Search over pressure for a set lattice parameter a in Zn4Te2SeS (Amm2)

For Zn4Te2SeS (Amm2), the pressure is varied until the lattice parameter a comes within 0.0050 Å of 4.0247 Å. All runs use PBEsol in VASP 6.6.1. The choice of setting is limited to 0, 2, 4 and 6 GPa.

At 0 GPa, the first result is 4.0994 Å. The value so far is too high. It is known that pressure usually shortens the lattice parameters. The next setting is therefore 2 GPa. It gives 4.0581 Å.

By a straight line through the last two results, the target lies at about 3.6 GPa. 4 GPa is the nearest setting that can be used. It gives 4.0219 Å. 4 GPa gives 4.0219 Å, which matches 4.0247 Å within the tolerance. The search used three runs.